### Finding the biaxial strain in the (110) plane that gives ScTaSi2O8 (I-4m2) a chosen volume per atom

The question here is which biaxial strain in the (110) plane sets the volume per atom of ScTaSi2O8 (I-4m2) to 10.51 Å³, within 0.01 Å³, and we answer it with PBEsol calculations in VASP. Only the settings -0.75, 0, +0.75 and +1.5 % are open to calculation.

We start at 0 % and obtain 10.38 Å³. The value so far is too low. Since stretching a crystal usually gives it more volume, the next run moves to +1.5 %, which gives 10.51 Å³. The result meets the target within the tolerance, and the search stops after two runs.